### The biaxial strain in the (110) plane at which NbAlPb2O6 (P4/mmm) reaches a desired minimum direct gap

This search asks which biaxial strain in the (110) plane gives NbAlPb2O6 (P4/mmm) a minimum direct gap of 0.93 eV, to within 0.01 eV. Each step is an LDA calculation in SIESTA. The structures come from an earlier relaxation with PBEsol. Only the settings 0, +1.2, +2.4 and +3.6 % are available for calculation.

The first run, at 0 %, gives 0.74 eV.

No setting lies past the first one, and that first run gives a value that is too low. The search therefore turns to the remaining side and tries +2.4 %, which produces 0.93 eV. That is within the tolerance, so the search stops here.